Target: a density of 5.4 g/cm³ ± 0.3 g/cm³, sought among 9 crystals of space group Pm that contain phosphorus. Each candidate is a separate LDA calculation in SIESTA. The mean atomic mass of each candidate is already known and is listed below.

| candidate | mean atomic mass (u) |
|---|---|
| ZrHfIrP | 123.23 |
| Si3Ge3P8 | 39.28 |
| Al3Ga2InP6 | 43.42 |
| Ta3Ru3P2 | 113.50 |
| FeNiBP | 39.08 |
| AgB3P3 | 33.32 |
| ZrHfP2I2 | 97.58 |
| SiGe5P8 | 45.64 |
| AuB3P3 | 46.05 |

For crystals of space group Pm that contain phosphorus, earlier results link a higher mean atomic mass to a higher density in most cases, so candidates were chosen with this in mind.

1. First candidate: Al3Ga2InP6, 3.5 g/cm³.
2. The value is below the target, so AuB3P3 is chosen for its higher mean atomic mass of 46.05 u. Its result is 4.8 g/cm³.
3. Too low. Moving to a higher mean atomic mass, the search takes ZrHfP2I2, at 97.58 u, which returns 6.4 g/cm³.

The search was closed at this point. Its rule, together with the values found so far, narrows the mean atomic mass of the crystal sought to between 46.05 u and 97.58 u. None of the candidates still untried lies within that range, and the closest result remains AuB3P3's, at 4.8 g/cm³.